Among 14 crystals that contain vanadium, a crystal with a formation energy of -2.1731 eV/atom ± 0.1000 eV/atom is sought. Candidates are calculated one after another using VASP 6.6.1 at the r2SCAN level. Values of mean nearest-neighbour distance from earlier calculations are given for all candidates in the following table.

| candidate | mean nearest-neighbour distance (Å) |
|---|---|
| VW2Si6 (C2/m) | 2.57 |
| VInAg2O5 (P4mm) | 2.05 |
| V4Fe4Bi3Sb (P-43m) | 2.52 |
| Zr2VWO8 (Cmmm) | 1.98 |
| TiV2RuO6 (R3) | 1.97 |
| ZrTaVSi6 (P2) | 2.54 |
| TiVW2N2 (C222) | 2.08 |
| TaVO5 (Cmmm) | 1.83 |
| ScHfV2W2 (Imm2) | 2.78 |
| VCu3Se4 (I-43m) | 2.46 |
| VPdPt (Fmm2) | 2.68 |
| Sr3VPO8 (R3m) | 1.82 |
| TaVCN (R-3m) | 2.12 |
| TaVBi2O8 (P2/c) | 1.88 |

In earlier results for crystals that contain vanadium, the mean nearest-neighbour distance and the formation energy mostly rise together: a larger mean nearest-neighbour distance goes with a higher formation energy. This trend is used in selecting the next candidate.

1. A first calculation for VPdPt gave a formation energy of -0.4630 eV/atom.
2. As the last result is too high, TaVCN, with a smaller mean nearest-neighbour distance (2.12 Å), was calculated next and gave -0.8776 eV/atom.
3. To bring the value down, the search moved to a smaller mean nearest-neighbour distance: TaVO5, with 1.83 Å, gave -2.5566 eV/atom.
4. A straight line through the last two results put the target at a mean nearest-neighbour distance of about 1.90 Å. Of the remaining candidates, TaVBi2O8 came nearest (1.88 Å) and gave -2.2085 eV/atom.

The result lies within the tolerance, and the crystal is taken as the one that was looked for.